It is to be determined at which shear strain between [110] and [001] the Fermi velocity of NiSi2 (fluorite) reaches 6.325 ×10⁵ m/s, within 0.020 ×10⁵ m/s. This is answered by calculations with LDA in CP2K 2026.2. No setting other than 0, +2.25, +4.5 and +6.75 % can be used in a run.

At 0 %, a value of 6.583 ×10⁵ m/s is obtained in the first run. With the first run made at a limit of the range and its value too high, settings on only one side are left for consideration. +4.5 % is selected next. The result is 6.314 ×10⁵ m/s.

This result is accepted as within the tolerance, and the search is concluded. For a result of exactly 6.325 ×10⁵ m/s, interpolation between the runs gives a setting of approximately +4.32 %.